Task: find the biaxial strain in the (001) plane at which Fe2PdIr (P4/mmm) has a maximum atomic spin moment of 2.806 μB (tolerance 0.006 μB). Calculations are run with PBE in VASP. Only the settings -1.6, -0.8, 0, +0.8 and +1.6 % are available for calculation.

A first run at 0 % gives 2.869 μB. Too high, but one run does not show which way to go. At -0.8 %, 2.840 μB is obtained. The linear estimate is about -1.74 %. Nearest setting: -1.6 %. Result: 2.810 μB. This is within the tolerance, and the search ends.